**Control of the pressure to set the maximum atomic spin moment of Mn3Ni7PdPt (Pmmm)**

Calculations with WC (SIESTA) are used to find the pressure that brings the maximum atomic spin moment of Mn3Ni7PdPt (Pmmm) to 3.241 μB, within 0.004 μB. Structural relaxation was performed with PBEsol before the property calculations. Calculations are available only at the following settings: 0, 1.5, 3 and 6 GPa.

The first run, at 0 GPa, gives 3.261 μB.

With the first result, obtained at the end of the range, exceeding the target, the remaining candidates all lie on one side. 1.5 GPa follows and yields 3.241 μB.

The target of 3.241 μB is thus reached within tolerance after two runs.